# Candidates for a given net spin moment per atom among films that contain manganese

The question addressed is which of 16 films that contain manganese has a net spin moment per atom of 1.36 μB, within 0.04 μB. The net spin moment per atom is calculated one candidate at a time with LDA in SIESTA. Before the values were calculated, the structures were relaxed with PBEsol.

Values of density of states near the Fermi level from earlier calculations are given below for each candidate.

\begin{tabular}{lrrr}
\hline
candidate & crystal structure & film & DOS within 0.2 eV of the Fermi level (states/eV per atom) \\
\hline
MnFeNiPd(110) & Pmm2 & 4.3 Å & 0.943 \\
MnCoMoB4(001) & – & 12 Å, Mn at the surface & 0.460 \\
Mn2ZnAl(110) & P4/mmm & 7.7 Å & 0.875 \\
MnPdTe2(10-10) & P-3m1 & 10.7 Å & 0.557 \\
Mn2Au5(100) & C2/m & 13.5 Å & 0.420 \\
MnCoSi(010) & Pnma & 5.4 Å & 0.808 \\
MnNi3(111) & Cu3Au type & 6.1 Å & 1.507 \\
MnCo2O3(001) & – & 12 Å, Mn at the surface & 1.382 \\
CaMnFeAs2(100) & I-4m2 & 3.8 Å & 0.744 \\
VMnO4(100) & Cmmm & 9.4 Å & 0.486 \\
MnCoAs(100) & Pmm2 & 5.3 Å & 0.951 \\
MnSe2(001) & Pa-3 & 8.7 Å & 0.704 \\
MnFe2(001) & Fmmm & 6.0 Å & 1.496 \\
CaMn2Sb2(11-20) & P-3m1 & 4.2 Å & 0.849 \\
MnCoGe2(100) & C2/m & 5.5 Å & 0.736 \\
Mn3Sb2P(10-10) & – & 10 Å, P at the surface & 0.841 \\
\hline
\end{tabular}

Earlier results for films that contain manganese show that those with a higher density of states near the Fermi level mostly have a larger net spin moment per atom. This trend is used to guide the choice of candidates. A first calculation was made for MnCoMoB4(001), giving 0.10 μB. Since the result was too low, MnCo2O3(001) was chosen next for its higher density of states near the Fermi level of 1.382 states/eV per atom. A value of 1.61 μB was obtained. That is too high, so the next candidate should have a lower density of states near the Fermi level: MnCoAs(100), with a density of states near the Fermi level of 0.951 states/eV per atom. It gives 1.37 μB. The result matches the target, 1.36 μB, and this crystal is accepted. The search is completed after three runs.